**Adjusting pressure to reach a target lattice parameter a in W2MoS9 (Cmmm)**

For W2MoS9 (Cmmm), the pressure is varied until the lattice parameter a comes to 8.945 Å within 0.009 Å, with each run calculated by PBE in SIESTA. We can run the calculations at 0, 1.5, 3 and 4.5 GPa, and at no other settings.

At 0 GPa, the first result is 9.127 Å. So far the result is too high. It is known that pressure usually shortens the lattice parameters. Following this, the search moves to 1.5 GPa and obtains 9.061 Å. Using a straight line through the two latest results gives about 4.1 GPa, and the run at 4.5 GPa, the nearest setting, gives 8.940 Å. This lies within the tolerance, so the search ends here.